# Searching among crystals of space group P3m1 that contain nitrogen for a prescribed density

Calculations with VASP 6.6.1, using PBEsol, are performed candidate by candidate in order to find which of 10 crystals of space group P3m1 that contain nitrogen has a density of 7.27 g/cm³, within 0.20 g/cm³. The following table lists the known mean atomic mass of all candidates.

```
candidate,mean atomic mass (u)
HfTi3Nb2N6,49.33
NbW3CN3,87.31
Y6AlGaN8,46.39
GaB2PN2,25.06
YIn4As3N8,55.31
Ta3Nb3V2N8,64.72
Al3GaIn4N8,45.13
LuCuBrN,83.11
ZrCrCN,42.31
TaNbCrN3,61.31
```

Earlier results for crystals of space group P3m1 that contain nitrogen show that those with a higher mean atomic mass mostly have a higher density, and this guides the choice of candidate.

The calculation for Y6AlGaN8, the first candidate, yields 5.00 g/cm³. This is too low, so a crystal with a higher mean atomic mass is taken next: TaNbCrN3, whose mean atomic mass is 61.31 u. It gives 10.36 g/cm³. A straight line through the last two results puts the target at a mean atomic mass of about 52.71 u. Of the remaining candidates, YIn4As3N8 comes nearest (55.31 u), and it gives 6.02 g/cm³. The results so far, read alongside the rule that has steered the search, suggest that the desired crystal should have a mean atomic mass between 55.31 u and 61.31 u. No untried candidate lies in this interval, so the search ends here after three runs, the closest result having been 6.02 g/cm³, for YIn4As3N8.